**Search for a target Debye temperature among crystals of space group Pm-3m**

Among 11 crystals of space group Pm-3m, we seek one with a Debye temperature of 468 K within 20 K. The Debye temperature is calculated for one candidate at a time with PBEsol in CP2K. The mean atomic mass of each candidate, already known, is listed below.

```
candidate,mean atomic mass (u)
K4ICl3,48.71
Ba3GaO,99.54
Ti3AlC,36.52
Pb4SeS3,125.49
Ca4S3O,34.06
Mg3PCl3,30.03
Zr3VC4,46.58
Sr3ZnO,68.85
ZnNi3C,50.69
K4I3Cl,71.57
Rb3AgCl4,63.26
```

As earlier results for crystals of space group Pm-3m show, candidates whose mean atomic mass is higher usually have a Debye temperature that is lower. The search is steered by this trend. The first candidate is K4I3Cl, with a calculated Debye temperature of 147 K. The value lies below the target. The next candidate, Mg3PCl3, has a lower mean atomic mass of 30.03 u and gives 469 K. With this result, the desired crystal has been found after two runs in total.